Among 12 crystals of the CsCl type, one with a shear modulus of 16.4 GPa, within 3.0 GPa, was sought. Candidates were calculated one after another with PET-MAD-S 1.6 in UPET. For reference, the candidates' mean nearest-neighbour distances from earlier calculations were as follows.

| candidate | mean nearest-neighbour distance (Å) |
|---|---|
| InI | 3.660 |
| ZrNi | 2.767 |
| YCd | 3.237 |
| CdAg | 2.900 |
| SiSn | 3.001 |
| ZnCu | 2.527 |
| MgAu | 2.839 |
| AlCo | 2.443 |
| CaPd | 3.032 |
| TaMo | 2.794 |
| ScRu | 2.767 |
| InRh | 2.778 |

Earlier results for crystals of the CsCl type showed that those with a larger mean nearest-neighbour distance mostly had a lower shear modulus. This trend guided the choice of candidates.

First, SiSn was calculated. Its shear modulus came out as 5.2 GPa.

Below target, so the search moved to a smaller mean nearest-neighbour distance: CdAg (2.900 Å) gave 15.0 GPa.

The match was found here, after two runs.